**Which of the crystals of three elements has the mean nearest-neighbour distance we want**

Among 13 crystals of three elements, is there one whose mean nearest-neighbour distance comes to 2.50 Å, within 0.02 Å? The mean nearest-neighbour distance of each candidate is worked out in turn, using PET-OMat-S in UPET 0.3.1. The mean atomic mass of each candidate is already known, and is listed below.

```
candidate  structure  mean atomic mass (u)
GdGa2Fe         Cmmm                    88
CoCuPt2         R-3m                   128
Ni4SiGe3          Pm                    60
MnAlCu2      Heusler                    52
Fe4CoNi2        R-3m                    57
AsTe3H           R-3                    92
MgCd3S4         Cmmm                    61
HfTa5C6        P-3m1                    96
KCrF3           C2/m                    30
NbInO4        P2_1/c                    45
Ge2Sn3C        I-4m2                    86
Si6Ge5Sn5         Cm                    70
Ti5VC6          C2/m                    30
```

Earlier results for crystals of three elements show that those with a higher mean atomic mass mostly have a larger mean nearest-neighbour distance as well, which helps to guide the choice.

We start with KCrF3, which gives 2.18 Å. Too low, so we turn to a higher mean atomic mass, choosing Si6Ge5Sn5 (70 u), which gives 2.50 Å. This is the crystal being sought, so the search ends here.